# Finding the shear strain between [0001] and [1-100] that gives IrRu (R-3m) a chosen mean nearest-neighbour distance

The aim is to find the shear strain between [0001] and [1-100] at which IrRu (R-3m) has a mean nearest-neighbour distance of 2.736 Å, within 0.001 Å. Method: vdW-DF in SIESTA 5.4.2. The available settings are 0, +1.2, +2.4 and +3.6 %, and no others can be run.

A run at +2.4 % yields 2.728 Å. The value is below the target. With one run the direction is unknown, so a second run follows at +3.6 %. It gives 2.721 Å. A linear estimate from the last two runs puts the target near +1.0 %. The closest setting, +1.2 %, gives 2.736 Å. This meets the target of 2.736 Å: +1.2 % gives 2.736 Å.